The aim is to find the strain along [0001] under uniaxial stress at which the density of WMo2N3 (P-3m1) reaches 11.34 g/cm³, within 0.01 g/cm³. This is determined by calculations with PET-OMat-S in UPET. Only the settings -1, 0, +1 and +2 % can be used for the runs.

The first setting tested was 0 %, giving 11.45 g/cm³. As the result is too high and stretching a crystal usually lowers its density, the search was moved accordingly. With +1 %, 11.40 g/cm³ was obtained. A straight line through the last two runs reaches the target at about +2.2 %. The nearest available setting, +2 %, gave 11.34 g/cm³. With this result inside the tolerance, the search was concluded after three runs.